Here is how I found the biaxial strain in the (001) plane at which Ga2In2Sb3As (Cm) has a mean nearest-neighbour distance of 2.622 Å, to within 0.001 Å. All runs were done with PET-OMat-S+D3(BJ) in UPET. I should add that I can only run the calculations at 0, +0.5, +1 and +1.5 % and at nothing in between.

My starting point was 0 %, and the result there was 2.609 Å. Since the value was too low and stretching a crystal usually moves its atoms apart, the sensible next step was +0.5 %. It gave 2.613 Å.

A straight line through the last two runs reaches the target at about +1.62 %, and the nearest setting available is +1.5 %, which gave 2.622 Å. Since this lies within the tolerance, the search was complete after three runs.